### Finding the biaxial strain in the (001) plane that gives Si3Ge (P-4m2) a chosen volume per atom

For Si3Ge (P-4m2), we look for the biaxial strain in the (001) plane that brings the volume per atom to 20.555 Å³, allowing a tolerance of 0.030 Å³. Each run is a MACE-MPA-0 calculation in MACE. Calculations can be run only at the settings -2.4, -1.6, -0.8 and 0 %.

Our starting point is 0 %. There the result is 21.069 Å³.

We know that stretching a crystal usually gives it more volume. With the current value too high, this points to −0.8 % as the next setting, and the run there gives 20.896 Å³.

If we draw a straight line through the last two results, it meets the target near −2.38 %. We therefore run at −2.4 %, the closest available setting, and obtain 20.543 Å³.

This value is close enough to the target, so the search is finished.